The mean nearest-neighbour distance of Al4NiCu2Ag (Pmmm) depends on the biaxial strain in the (001) plane. Runs with PBE in VASP 6.6.1 are used to find where it comes to 2.597 Å, within 0.001 Å. Runs can only be done at 0, +1.5, +3 and +4.5 %. Nothing in between is available.

At 0 %, the first calculation yields 2.581 Å. So far the result is too low. It is known that stretching a crystal usually moves its atoms apart. This points to +1.5 % as the next setting, and it gives 2.590 Å. The linear estimate from the last two runs puts the target near +2.7 %. We run at +3 %, the closest setting, and obtain 2.598 Å. This meets the tolerance, which ends the search after three runs.